To find which of 15 crystals of space group Pmm2 has a volume per atom within 0.4 Å³ of 18.8 Å³, I calculated the candidates in turn with PBE, using SIESTA 5.4.2.

For guidance I used the known mean atomic mass of each candidate, given in this table.

```json
[
  {"candidate": "Ta2V3Mo3", "mean atomic mass (u)": 100.3},
  {"candidate": "BaHf2PbO6", "mean atomic mass (u)": 79.8},
  {"candidate": "VWN2", "mean atomic mass (u)": 65.7},
  {"candidate": "TaNbO5", "mean atomic mass (u)": 50.6},
  {"candidate": "CuAuSnBi", "mean atomic mass (u)": 147.1},
  {"candidate": "Ni2SiGe", "mean atomic mass (u)": 54.5},
  {"candidate": "Ti2CN", "mean atomic mass (u)": 30.4},
  {"candidate": "MnCoNiPd", "mean atomic mass (u)": 69.7},
  {"candidate": "CoNi2Cu2Rh", "mean atomic mass (u)": 67.7},
  {"candidate": "CuIrWMo", "mean atomic mass (u)": 133.9},
  {"candidate": "Ti2V3Mo3", "mean atomic mass (u)": 67.1},
  {"candidate": "Ga4AsN3", "mean atomic mass (u)": 49.5},
  {"candidate": "InAgAu2", "mean atomic mass (u)": 154.2},
  {"candidate": "NbVN2", "mean atomic mass (u)": 43.0},
  {"candidate": "Pd3AsP", "mean atomic mass (u)": 85.0}
]
```

I chose with one rule in mind: for crystals of space group Pmm2, earlier results show the mean atomic mass and the volume per atom mostly rise together, so a higher mean atomic mass points to a larger volume per atom. First up was MnCoNiPd, at 12.8 Å³. That was too low. I tried CuIrWMo next, with a mean atomic mass of 133.9 u, which is higher, and found 14.6 Å³. Too low. Next I took InAgAu2, whose mean atomic mass is higher (154.2 u), and got 19.0 Å³. That makes this the crystal I was after, matching 18.8 Å³ closely enough.